Finding the thickness of a film with (11-20) faces at which TiSiC2 (R3m) reaches the wanted mean nearest-neighbour distance

To see where the mean nearest-neighbour distance of TiSiC2 (R3m) comes to 1.888 Å within 0.001 Å, I varied the thickness of a film with (11-20) faces and calculated each case with PET-MAD-S 1.6 in UPET. Of all the settings, only 4.8, 6.4, 8 and 9.6 Å are open to me for runs.

My first run, at 8 Å, gave 1.884 Å. This was too low. To see which way the value moves, I ran 4.8 Å as well and got 1.866 Å.

The last step went the wrong way, so I tried 9.6 Å on the other side. It gave 1.888 Å. This meets the target of 1.888 Å within the tolerance, and I ended the search after three runs.